For 14 crystals of two elements, a band gap of 4.95 eV is sought, within 0.20 eV. One candidate at a time is calculated, using DD-r2SCANH in VASP 6.6.1. Relaxation of the structures was done beforehand, with HSE06. For each candidate, the mean atomic mass is known in advance. The values are as follows.

```
candidate           mean atomic mass (u)
BN (wurtzite)                      12.41
HgTe (P3_221)                     164.09
ZrO2 (I4_1/amd)                    41.07
SiGe (zinc blende)                 50.36
SiO2 (P3_221)                      20.03
GeSe2 (I-42d)                      76.86
ZrO2 (fluorite)                    41.07
Ta2O5 (C2/m)                       63.13
Ge3N4 (P6_3/m)                     39.13
ZrO2 (rutile)                      41.07
ZnS (wurtzite)                     48.72
BeS (P4_2/mnm)                     20.54
ZrO2 (Pbcn)                        41.07
Si3N4 (P31c)                       20.04
```

Earlier results for crystals of two elements show that those with a higher mean atomic mass mostly have a smaller band gap. This is used to guide the choice. A first calculation is made for Si3N4. It gives 7.19 eV. The value is too high. The next candidate, SiGe, has a higher mean atomic mass (50.36 u). For it, 1.11 eV is obtained. The last two results are joined by a straight line. It meets the target near a mean atomic mass of 31.21 u. So Ge3N4 is taken, at 39.13 u, and gives 4.39 eV. Too low a value is found. Next comes BeS, whose mean atomic mass is lower, at 20.54 u. The result is 4.87 eV. This is the crystal that was looked for, and the search ends.